The biaxial strain in the (010) plane at which the strain normal to the plane of NbW2MoSe8 (Pmm2) reaches -0.32 %, within 0.06 %, is determined from r2SCAN+D3(BJ) calculations performed with VASP. Runs could be performed at -1.5, -0.75, +0.75 and +1.5 % only.

The search is started at +1.5 %, where -0.62 % is obtained. Because a crystal that is stretched in a plane usually gets thinner across it and the current value was too low, -0.75 % was chosen for the next run, giving 0.33 %. A straight line through the last two runs reaches the target at about +0.79 %. The nearest available setting, +0.75 %, gives -0.31 %. The tolerance is therefore satisfied, and the search was completed after three runs.